### Finding the biaxial strain in the (001) plane that gives CuSbSe2 (Pnma) a target volume per atom

Here the goal is a volume per atom of 23.647 Å³ for CuSbSe2 (Pnma), to within 0.060 Å³, by adjusting the biaxial strain in the (001) plane. I did the calculations with r2SCAN in VASP 6.6.1. Runs are only possible at -1.5, 0, +1.5 and +3 %, so I'll stick to those.

First I tried +3 %. That gives 24.730 Å³.

The current value is too high. I went to 0 % because stretching a crystal usually gives it more volume, and that run returned 24.007 Å³.

Fitting a straight line to the last two points puts the target near -1.5 %, so I ran the closest available setting, -1.5 %, and got 23.621 Å³.

Since this is within the tolerance, I ended the search here.